# Search for a target electron affinity among films that contain aluminium

Calculations with r2SCAN in GPAW 26.7.0, made for one candidate at a time, are used to identify which of 11 films that contain aluminium has an electron affinity of 3.749 eV, within 0.040 eV.

Each candidate's band gap, from earlier calculations, appears in the table below.

| candidate | crystal structure | film | band gap (eV) |
|---|---|---|---|
| Al3SbAs2(110) | – | 12 Å, Sb at the surface | 0.7 |
| InAlN2(100) | Pna2_1 | 8.6 Å | 1.3 |
| AlSiP3(001) | Pnma | 9.1 Å | 0.5 |
| AlInAs2(100) | Pmn2_1 | 8.3 Å | 1.6 |
| Al4GaAs5(010) | Cm | 4.0 Å | 2.2 |
| Al4Sb2AsP(010) | Cm | 8.3 Å | 1.2 |
| MgAl2C2(10-11) | P-3m1 | 5.2 Å | 1.6 |
| AlIn2AsP2(010) | Cm | 10.3 Å | 1.4 |
| InAlSb2(11-20) | P3m1 | 8.9 Å | 1.3 |
| Al3AsPN(11-20) | P3m1 | 7.3 Å | 1.7 |
| Al2InBP4(11-20) | P3m1 | 5.6 Å | 0.6 |

Previous results show a trend within films that contain aluminium: a larger band gap mostly goes with a smaller electron affinity. The search uses this to choose. Calculation begins with Al3SbAs2(110), which gives 4.228 eV. The value is above the target. Moving to a larger band gap, the search turns to Al4Sb2AsP(010) (1.2 eV), which gives 4.125 eV. Too high a result leads to AlIn2AsP2(010), a candidate with a larger band gap (1.4 eV). The calculation gives 4.092 eV. Since the result exceeds the target, the next candidate is AlInAs2(100), with a larger band gap of 1.6 eV. Its result is 3.866 eV. According to a linear estimate from the last two results, the target corresponds to a band gap of about 1.7 eV. The nearest remaining candidate is Al3AsPN(11-20), at 1.7 eV, which yields 3.775 eV. With this value inside the tolerance, the search is complete after five runs.